The aim was to find the strain along [010] under uniaxial stress at which the uniaxial stress of Co5Ru (P2/m) reached 2.562 GPa, within 0.300 GPa. This was answered with PBE calculations in VASP 6.6.1. No runs were possible between or beyond the listed settings, which were -1, -0.5, +0.5 and +1 %.

The first run, at +0.5 %, gave 1.332 GPa. The result up to this point was too low, and more stretching needs more tensile stress. The search therefore went on with +1 %, which gave 2.570 GPa. The result fell within the tolerance, and no further runs were needed. Interpolating between the runs gave about +0.997 % for exactly 2.562 GPa.